A hunt through crystals that contain niobium for a given formation energy

The search covers 13 crystals that contain niobium. The goal is a formation energy of -0.890 eV/atom, within 0.050 eV/atom. One by one, candidates get an r2SCAN calculation in GPAW. For each candidate, the volume per atom comes from earlier calculations. They are listed here.

| candidate | volume per atom (Å³) |
|---|---|
| HfNb2N3 (P4/mmm) | 11.03 |
| NbVSiN (R3m) | 12.58 |
| TaNb2W3C5 (Cm) | 11.63 |
| NbMoN2 (P6_3/mmc) | 10.40 |
| Hf3Nb3C4 (P3m1) | 14.29 |
| TaNbAs2 (R-3m) | 18.11 |
| HfNbCN (P4/mmm) | 11.53 |
| TiNbAl2Ru4 (P4/mmm) | 14.26 |
| Nb3Ga (Cu3Au type) | 17.16 |
| HfTiNbN3 (P3m1) | 10.66 |
| Ta2Nb4CN2 (C2) | 13.56 |
| NbMoAs4 (Cm) | 17.61 |
| TiNb5N6 (R32) | 10.43 |

Earlier results give a useful hint, at least for crystals that contain niobium. The volumes per atom and formation energies mostly move together. So a candidate with a larger volume per atom likely has a higher formation energy.

For HfNb2N3, the first candidate, the formation energy is -1.378 eV/atom. To bring the value up, we need a larger volume per atom. Ta2Nb4CN2 has 13.56 Å³ and gives -0.926 eV/atom. That is close enough to -0.890 eV/atom. The search among the crystals ends here.